## A search among crystals of space group P3m1 that contain nitrogen for a chosen effective hole mass

We search 8 crystals of space group P3m1 that contain nitrogen for a crystal whose effective hole mass is 0.70 mₑ to within 0.01 mₑ. Each candidate is calculated separately with LDA, using FLEUR MaX-R8.1. The atomic positions and cell shapes had already been relaxed with PBEsol, not with the method used for these calculations.

For each candidate, the minimum direct gap is available from earlier calculations:

| candidate | minimum direct gap (eV) |
|---|---|
| GaBN2 | 3.39 |
| ScAlInN3 | 2.14 |
| Al3InN4 | 1.45 |
| LaAlInN3 | 0.63 |
| InBN2 | 0.85 |
| YAlInN3 | 1.87 |
| ZnSiN2 | 0.84 |
| ScAlGaN3 | 1.92 |

We can use a trend from earlier results for crystals of space group P3m1 that contain nitrogen: those with a larger minimum direct gap mostly show a larger effective hole mass.

The first candidate is InBN2, and its effective hole mass comes out as 0.39 mₑ. The value is too low. GaBN2, whose minimum direct gap is larger at 3.39 eV, comes next and gives 0.70 mₑ. This crystal therefore meets the target of 0.70 mₑ, and the search is complete.